For ZrSiC2 (P3m1), the strain along [11-20] under uniaxial stress is varied until the volume per atom equals 13.49 Å³ within 0.01 Å³. Each run uses r2SCAN in VASP. The settings at which a run can be performed are -1.2, 0, +1.2 and +2.4 %, and no intermediate values are available.

Run 1 is made at 0 %. Result: 13.37 Å³. The current value is too low. Since stretching a crystal usually gives it more volume, the next run moves to +2.4 %, which gives 13.49 Å³. With this result inside the tolerance of the target, the search is complete.